**Finding the share of Si replaced by Ga that gives PtSi (Pnma) a chosen lattice parameter c**

At what share of Si replaced by Ga does the lattice parameter c of PtSi (Pnma) reach 6.04 Å, within 0.01 Å? We answer this with calculations using PET-OMAD-S in UPET 0.3.1. Only the following settings are available for runs: 0, 6.25, 12.5 and 25 %.

At 6.25 %, the starting point, the result is 5.94 Å. The value is below the target. With only one run we do not yet know the direction, so we try 12.5 % and obtain 5.98 Å. A straight line through the last two runs reaches the target at about 21.9 %. The nearest available setting is 25 %, which gives 6.04 Å. This result is close enough to the target of 6.04 Å, and we stop here after three runs.

The following table gathers each run mentioned above, arranged in the order in which it was made.

| share replaced (%) | c (Å) |
|---|---|
| 6.25 | 5.94 |
| 12.5 | 5.98 |
| 25 | 6.04 |